## Controlling the mean nearest-neighbour distance of HfSiO4 (I4_1md) through the pressure

We searched for the pressure that brought the mean nearest-neighbour distance of HfSiO4 (I4_1md) to 1.7731 Å, within 0.0020 Å, using LDA calculations performed with VASP. The grid of settings comprised 0, 5, 10, 15 and 20 GPa only.

The first run, at 0 GPa, gave 1.7977 Å. Because pressure usually brings the atoms closer together, and the result up to that point was too high, 10 GPa was chosen next. It gave 1.7803 Å.

From the last two points, a linear estimate put the target at roughly 14.1 GPa. The closest setting, 15 GPa, was used next and gave 1.7723 Å. This was within the tolerance, and the search ended.